The 12 candidates are crystals of space group C2/c, and the aim is a band gap of 2.163 eV within 0.200 eV. Calculations use PBEsol in VASP 6.6.1, one candidate per run.

Known mean nearest-neighbour distance of the candidates, from previous calculations:

| candidate | mean nearest-neighbour distance (Å) |
|---|---|
| KFeSe2 | 2.5655 |
| CsLuC2O6 | 1.5474 |
| Cu2PbO2 | 1.9301 |
| ZrHf3O8 | 2.0558 |
| ThTi2O6 | 1.9544 |
| SrC2 | 1.7514 |
| SbO2 | 2.0082 |
| Si2SnO6 | 1.6680 |
| Y2GeO5 | 1.9184 |
| HfNb2CN2 | 2.1815 |
| Li2TaNbO6 | 1.9776 |
| KSbO2 | 2.1547 |

Among crystals of space group C2/c, a larger mean nearest-neighbour distance has mostly gone with a smaller band gap in earlier results. The choice is guided by this.

For CsLuC2O6, taken first, the band gap is 4.298 eV.

Too high. Next comes Cu2PbO2, whose mean nearest-neighbour distance is larger (1.9301 Å). Result: 0.474 eV.

From a straight line through the two latest results, a mean nearest-neighbour distance of about 1.7611 Å is expected to meet the target. SrC2, with 1.7514 Å, is nearest among the remaining ones. Result: 2.004 eV.

This crystal is the one sought, and the search ends.